The task is to find a crystal with an ionisation energy of 3.037 eV, within 0.200 eV. There are 8 films with (110) faces to choose from. We calculate them one by one with HSEsol in VASP 6.6.1. The structures used here come from an earlier relaxation with LDA. For each candidate, earlier calculations provide the band gap. The following table collects them.

```
candidate       crystal structure                    film  band gap (eV)
YScAl2N4(110)                   –   8 Å, Y at the surface          0.933
RbKCl2(110)                P4/mmm                  12.5 Å          6.143
ZnSnSb2(110)                I-42d                   4.4 Å          0.974
ScAlN2(110)                     –  8 Å, Sc at the surface          2.512
ScAl2GaN4(110)                  –  8 Å, Ga at the surface          2.291
SiO2(110)                  C222_1                  12.9 Å          3.991
LuScAl2N4(110)                  –  8 Å, Lu at the surface          1.579
SnS2(110)                   I-42d                   9.5 Å          2.329
```

Among films with (110) faces, a larger band gap mostly goes with a higher ionisation energy. Earlier results show this. It guides our choice. Our first choice is SiO2(110). The calculated ionisation energy is 7.999 eV. The value is above the target. Next comes YScAl2N4(110), whose band gap is smaller at 0.933 eV. The result is 2.403 eV. The straight line through the last two results reaches the target at a band gap of about 1.279 eV, and LuScAl2N4(110) (1.579 eV) is closest among those left. It gives 3.087 eV. With this crystal the search is complete.